# Finding the pressure that gives InAg5Sn2 (Pmm2) a desired mean nearest-neighbour distance

The question addressed here is at which pressure the mean nearest-neighbour distance of InAg5Sn2 (Pmm2) reaches 2.9827 Å, within 0.0020 Å, and it is answered by PBE calculations in GPAW 26.7.0. Calculations are available only at 0, 1, 2 and 4 GPa, so the answer can be given only in terms of these settings.

Starting at 0 GPa, the first run returns 2.9892 Å. The present value is too high. Given that pressure usually brings the atoms closer together, the appropriate step is towards 2 GPa, and the run at that setting returned 2.9735 Å.

From a straight line through the last two results, the target should be reached at about 0.8 GPa, and the run at the nearest available setting, 1 GPa, yields 2.9817 Å. No further calculation is required, as this result already lies within the tolerance.